Finding the biaxial strain in the (001) plane that gives KLaTiO4 (P4/nmm) a chosen in-plane stress

The question here is at which biaxial strain in the (001) plane the in-plane stress of KLaTiO4 (P4/nmm) reaches 3.09 GPa, within 0.30 GPa. We answer it with calculations using PBEsol in VASP. Results can be looked up for the settings -2, -1, +1 and +2 %, but not for any intermediate setting.

At +1 %, the first run gives 1.67 GPa. The value so far is too low. Since more stretching needs more tensile stress, the next run moves to +2 %, which gives 3.25 GPa. With this result the target of 3.09 GPa is met, and the search ends.